A search through crystals that contain germanium for a given minimum direct gap

Among 11 crystals that contain germanium, the search looks for one whose minimum direct gap comes to 1.954 eV, give or take 0.060 eV, calculating candidates one by one with PBE0 in VASP. The crystal structures used here had previously been brought to equilibrium with rev-vdW-DF2. For every candidate, the mean atomic mass is known in advance and given in the following table.

| candidate | mean atomic mass (u) |
|---|---|
| GeS (Pnma) | 52 |
| Sc2Ge2S5 (P-3m1) | 44 |
| Sc2Ge2O5 (P-3m1) | 35 |
| ZnGeO2 (P4mm) | 43 |
| Ge2SeS (Amm2) | 64 |
| Ge2Bi2Te5 (R3m) | 133 |
| Sc2Ge2Se5 (P-3m1) | 70 |
| ScGaGe2S5 (P3m1) | 47 |
| Ge2Sb2Te5 (P-3m1) | 114 |
| Sc4GeTe7 (P-3m1) | 95 |
| GeSn3S4 (Cm) | 70 |

Earlier results for crystals that contain germanium offer a useful guide: among them, a higher mean atomic mass mostly goes with a smaller minimum direct gap. That pattern shapes the choice of which candidate to try.

The search starts with Sc2Ge2S5, which gives 2.060 eV. Being too high, the result points towards a higher mean atomic mass, so ScGaGe2S5 is tried next. Its mean atomic mass is 47 u, and it yields 1.929 eV. The result sits close enough to the target to settle the matter, and the search ends with this crystal after two runs.